The question is which share of Cu replaced by Pd brings the distance to the site's neighbours of Cu3Ag (C2/m) to 2.6213 Å within 0.0020 Å. It is answered by runs with r2SCAN in VASP 6.6.1. Results can be obtained at 0, 3.7, 5.56 and 8.33 % only.

At 3.7 %, the first calculation gives 2.6637 Å. The value is too high. A single run gives no direction, so the next try is at 5.56 %. The result is 2.6647 Å. This moved the result away from the target. The next run goes the other way, to 0 %, and gives 2.6226 Å. This lies within the tolerance. The search ends after three runs.